# Number of layers required for a target ionisation energy in MoS2 (P6_3/mmc)

This memo describes a search for the number of layers at which MoS2 (P6_3/mmc) has an ionisation energy of 5.26 eV, within 0.02 eV. Each run is a calculation with LDA in CP2K 2026.2. Calculations can be run only at the following settings: 1, 2, 3 and 5 layers.

We start at 1 layer, which gives 6.04 eV. The starting setting sat at the edge of what is available, and the value it produced is too high. That leaves only settings on one side. Running 2 layers next gives 5.43 eV.

That step was in the right direction but too short. We go further, to 5 layers, which gives 5.26 eV. This is within the tolerance, so the search ends here after three runs.